At which thickness of a film with (010) faces does Li2AgCl3 (Immm) have a minimum direct gap of 4.765 eV, within 0.010 eV? To find out, we run HSE06 calculations in VASP 6.6.1 at several settings. Before these calculations, the structures were relaxed with PBEsol, which is not the method used for the values themselves. Calculations are available only at 5.2, 7.9, 10.5 and 13.1 Å, so the answer has to be chosen from among these settings.

The first run, at 13.1 Å, gives 4.491 eV. We started at one end of the available settings, and the value there is too low. Only the settings on the opposite side can help, so the next run uses 7.9 Å and yields 4.710 eV. The direction was right, but the step was too small. Going on to 5.2 Å yields 4.771 eV. This meets the target of 4.765 eV within the tolerance, which ends the search.

Taken together, the runs described so far are these, listed in the order in which they were performed:

| thickness (Å) | minimum direct gap (eV) |
|---|---|
| 13.1 | 4.491 |
| 7.9 | 4.710 |
| 5.2 | 4.771 |